For Si3GeSn2N8 (Pm), the share of Si replaced by C giving a mean nearest-neighbour distance of 1.601 Å within 0.010 Å is sought by calculation (PBE, VASP 6.6.1). Only the following settings are open for runs: 0, 33.3, 66.7 and 100 %.

Run 1, at 0 %, gives 1.800 Å. The starting setting was the end of the available range, and its value was too high. The search can move in one direction only. Next: 33.3 %, giving 1.723 Å.

From a linear estimate through the last two points, the target lies at about 86 %. The nearest setting available is 100 %, which gives 1.601 Å. That meets the target 1.601 Å within tolerance. Search stopped after three runs.